To find the pressure that gives V2Ni (antifluorite) a volume per atom of 14.236 Å³ (within 0.050 Å³), I ran UPET with PET-OMat-S at several settings. Keep in mind that the settings are limited to 0, 3, 6 and 12 GPa.

At 0 GPa, the result was 14.514 Å³.

The value so far is too high. We know that pressure lowers the volume per atom. So I tried 3 GPa next. It gives 14.216 Å³.

This lies within the tolerance of the target. The search took two runs.